### Searching crystals that contain bromine for a target minimum direct gap

Which of 10 crystals that contain bromine has a minimum direct gap of 1.348 eV, within 0.100 eV? The minimum direct gap is calculated for one candidate at a time. The calculations use LDA in GPAW. Earlier calculations give the formation energy of each candidate. The table lists them.

| candidate | formation energy (eV/atom) |
|---|---|
| Tl4BrCl3 (Pmmm) | -1.0117 |
| LiGaBr4 (Cmmm) | -1.2739 |
| K4BrCl3 (Pmmm) | -2.0721 |
| Cs4BrCl3 (Pmmm) | -2.1473 |
| Rb4BrCl3 (Pmmm) | -2.0868 |
| Na4BrCl3 (Pmmm) | -1.8001 |
| CsPbBr3 (I4/mcm) | -1.5461 |
| CsPbIBr2 (P4/mmm) | -1.4294 |
| Li4BrN (R-3m) | -0.9712 |
| La2BrNF2 (P-6m2) | -2.9594 |

Among crystals that contain bromine, a higher formation energy mostly goes with a smaller minimum direct gap. Earlier results show this. We use it to pick the next candidate.

The search begins with Na4BrCl3. The minimum direct gap is 3.341 eV. That is too high. So the next crystal should have a higher formation energy. The choice is Tl4BrCl3, with a formation energy of -1.0117 eV/atom. It gives 1.291 eV. This is the crystal we were looking for.